This search fixes the pressure for which Hg2BrN (R3m) reaches a mean nearest-neighbour distance of 2.305 Å, give or take 0.003 Å. Calculations: PBE+D4, CP2K. We can run the calculations only at 0, 2, 4 and 8 GPa.

Starting point 0 GPa. Result: 2.361 Å. The current value is too high. Because pressure usually brings the atoms closer together, the search continues with 4 GPa and gets 2.329 Å. We fit a straight line to the last two runs, which hits the target near 7.0 GPa. The run at 8 GPa, closest to that, gives 2.305 Å. The result falls within the tolerance, and the search ends.

Here are the runs from this entry, in the order they ran.

| pressure (GPa) | mean nearest-neighbour distance (Å) |
|---|---|
| 0 | 2.361 |
| 4 | 2.329 |
| 8 | 2.305 |